We search 14 crystals of space group I-4 that contain sulfur for an elastic constant C44 of 32.1 GPa, within 0.9 GPa, with one PET-OMat-S calculation in UPET per candidate.

Earlier calculations give the following values of mean nearest-neighbour distance for the candidates.

| candidate | mean nearest-neighbour distance (Å) |
|---|---|
| Na2AlGaS4 | 2.41 |
| AlTlAg2S4 | 2.39 |
| MgZnCd2S4 | 2.43 |
| In2HgS4 | 2.52 |
| Ga2HgS4 | 2.35 |
| LiBePS4 | 2.13 |
| VZnCu2S4 | 2.28 |
| InTlCu2S4 | 2.38 |
| Al4SeC2S | 2.09 |
| BeAg2SnS4 | 2.28 |
| BeSO4 | 1.51 |
| LiIn2AgS4 | 2.49 |
| Li2InBS4 | 2.14 |
| SiGeS4 | 2.17 |

The choice uses the trend found earlier for crystals of space group I-4 that contain sulfur: a larger mean nearest-neighbour distance mostly comes with a lower elastic constant C44.

For the first candidate, AlTlAg2S4, the elastic constant C44 is 22.2 GPa.

Since the result is too low, we turn to a smaller mean nearest-neighbour distance and take VZnCu2S4 (2.28 Å). It gives 31.9 GPa.

This result is within tolerance of the target, so this is the crystal sought.